Adjustment of the band gap of KNbSe2 (P6_3/mmc) by biaxial strain in the (0001) plane

The aim is to determine the biaxial strain in the (0001) plane for which KNbSe2 (P6_3/mmc) attains a band gap of 0.767 eV, within a tolerance of 0.005 eV. The calculations are carried out in FLEUR MaX-R8.1 with PW91. All structures used here were previously relaxed with PBE. Calculations are available only at the following settings: -3, -2, -1 and 0 %.

At 0 %, the initial calculation yields 0.674 eV.

At the extreme setting used first, the value was too low. This leaves only the settings on one side to be tried. The run at -2 % gives 0.736 eV.

Linear estimation from the two latest results suggests a setting of about -3.0 %. The nearest one available, -3 %, returns 0.769 eV.

The deviation from the target is within the tolerance, and the search stops here.